Screening crystals of space group P-42m for a target elastic constant C33

Among 9 crystals of space group P-42m, a crystal with an elastic constant C33 of 29.78 GPa, within 4.00 GPa, was sought. Candidates were calculated one after another using SevenNet-l3i5 in SevenNet 0.13.0. Values of volume per atom for each candidate, taken from earlier calculations, were as follows.

```
candidate	volume per atom (Å³)
ScAlGa2N4	12.21
Zr2HfGeS8	20.53
Al2GaAsN4	12.01
Si6SnC	19.04
AlGa2AsN4	12.17
ZrHf2TiS8	20.28
YAl2GaN4	12.87
TaCuAg2Te4	32.51
Zr2HfGeSe8	23.96
```

Candidates were picked using a trend seen in earlier results for crystals of space group P-42m, where those with a larger volume per atom mostly showed a lower elastic constant C33.

For the first candidate, YAl2GaN4, the calculated elastic constant C33 was 208.34 GPa. Since the last result exceeded the target, TaCuAg2Te4 was tried next, as its volume per atom of 32.51 Å³ was larger. It gave 30.51 GPa. This crystal met the tolerance, and the search ended with it. In total, two runs were made.